### Solution sheet: share of Cd replaced by Zn and the lattice parameter c of Cd5Se2S3 (Cm)

We look for the share of Cd replaced by Zn that brings the lattice parameter c of Cd5Se2S3 (Cm) to 9.7879 Å. A deviation of 0.0400 Å is allowed. The method is PBE, in the unnamed plane-wave code. The available settings are 0, 40, 60, 80 and 100 %, and no others.

The calculation at 100 % comes first. It gives 9.6256 Å.

The first value was too low, and it came from an end setting. Only one direction is open. The next run uses 80 % and gives 9.7654 Å. The result is close enough to 9.7879 Å. The search ends after two runs.